## Adjustment of pressure to reach a set lattice parameter a for AuCl3 (P2_1/c)

This search determined the pressure at which the lattice parameter a of AuCl3 (P2_1/c) equalled 6.20 Å within 0.01 Å, using PET-MAD-S 1.6+D3(BJ) in UPET 0.3.1. Calculations could be carried out only at 0, 0.5, 1, 1.5 and 2 GPa.

Starting at 2 GPa, the calculation returned 6.17 Å.

The result up to this point was too low. Because pressure usually shortens the lattice parameters, the setting was changed to 1 GPa. This gave 6.25 Å.

A straight line through the last two runs reached the target at about 1.62 GPa. The nearest available setting, 1.5 GPa, gave 6.20 Å.

The target of 6.20 Å was thereby met within the tolerance, and the search ended after three runs.

All runs were recorded in the table below, in the order in which they were carried out.

```
pressure (GPa)	a (Å)
2	6.17
1	6.25
1.5	6.20
```